Among 16 crystals of space group C2/m that contain platinum, we look for a crystal whose density equals 14.904 g/cm³ within 0.400 g/cm³. Each candidate is calculated in turn with PBEsol in VASP 6.6.1. For every candidate, the mean atomic mass is already known and appears in the following table.

| candidate | mean atomic mass (u) |
|---|---|
| HfPtSn2Se8 | 104 |
| FeCo3Ni3Pt | 75 |
| ZrPt2SnS8 | 71 |
| TiPt2SnS8 | 68 |
| Pd3Pt2 | 142 |
| Ni3Pt2 | 113 |
| NiCu2Pt | 95 |
| Ta2Co3PtRu2 | 117 |
| Cs2PdPt2S4 | 99 |
| TiPt2Te2Se4 | 112 |
| Ca2ZrPtO6 | 46 |
| Cu5Pt | 85 |
| PtRu2 | 132 |
| Co2PdPtO4 | 60 |
| CoNi2Pt3 | 127 |
| Fe3Ni8Pt | 69 |

Earlier results for crystals of space group C2/m that contain platinum show that those with a higher mean atomic mass mostly have a higher density, and this trend guides the choice among the candidates. A first calculation for Fe3Ni8Pt gives 10.375 g/cm³. To bring the value up, we select Cs2PdPt2S4, whose mean atomic mass of 99 u is higher, and obtain 6.255 g/cm³. The result for Cs2PdPt2S4 moves away from the target, against the rule of thumb, so mean atomic mass alone does not determine the outcome. We continue the search. Being below the target, this points to a crystal with a higher mean atomic mass, and PtRu2, at 132 u, yields 15.836 g/cm³. A linear estimate from the last two points suggests a mean atomic mass near 129 u. The closest remaining candidate is CoNi2Pt3, at 127 u, giving 16.185 g/cm³. Contrary to the rule of thumb, CoNi2Pt3 lands further from the target, which shows that mean atomic mass is not all that counts. The search goes on. To bring the value down, we select Ta2Co3PtRu2, whose mean atomic mass of 117 u is lower, and obtain 14.666 g/cm³. With this result, the search finds the crystal that matches the target of 14.904 g/cm³.